## Picking out a crystal with the right density from crystals that contain platinum

Our goal is a crystal with a density of 8.467 g/cm³, within 0.500 g/cm³, chosen from 14 crystals that contain platinum. The calculations use PBE in Quantum ESPRESSO 7.5, and we run them for one candidate at a time.

The following table gives the mean atomic mass of each candidate. These values are known before the search begins.

\begin{tabular}{lrr}
\hline
candidate & structure & mean atomic mass (u) \\
\hline
Ta2PtW & P4/mmm & 185.2 \\
GaNiCuPt & F-43m & 96.8 \\
Pt3Pb2TeS & R3m & 165.6 \\
CuPtSn2 & Pnnm & 124.0 \\
PdPt5 & P-6m2 & 180.3 \\
Na2PtAs2 & Cmcm & 78.2 \\
Ni3PtSi8 & P4/mmm & 49.7 \\
Co2PdPt & P4/mmm & 104.8 \\
PtBi & NiAs type & 202.0 \\
HgPt2Se3 & P-3m1 & 137.9 \\
Mn4PdPt & R-3m & 86.9 \\
MgPd2PtN3F3 & Pm & 53.1 \\
Cd2AuPtPb2 & F222 & 171.9 \\
Mg2ZnPt3 & R-3m & 116.5 \\
\hline
\end{tabular}

When we choose among the candidates, a pattern from earlier results helps. In crystals that contain platinum, those with a higher mean atomic mass mostly also have a higher density.

1. We start with Ni3PtSi8, whose density comes out as 5.802 g/cm³.
2. Since the value is too low, a crystal with a higher mean atomic mass is chosen next. This is Na2PtAs2, with 78.2 u, and it gives 5.653 g/cm³.
3. With Na2PtAs2, the value went the wrong way, even though the rule of thumb suggested otherwise. This shows that the mean atomic mass alone does not decide the result. The search goes on. Since the value is too low, a crystal with a higher mean atomic mass is chosen next. This is Mg2ZnPt3, with 116.5 u, and it gives 11.431 g/cm³.
4. A straight line through the last two results puts the target at a mean atomic mass of about 96.9 u. Of the candidates left, GaNiCuPt comes nearest, with 96.8 u, and it gives 12.180 g/cm³.
5. The result for GaNiCuPt moved away from the target, against the rule of thumb. So the mean atomic mass is not all that matters here. We continue the search. Since the value exceeds the target, the next candidate should have a lower mean atomic mass. The calculation for Mn4PdPt, whose mean atomic mass is 86.9 u, gives 8.488 g/cm³.

This lies close enough to 8.467 g/cm³, so the search ends with this crystal after five runs.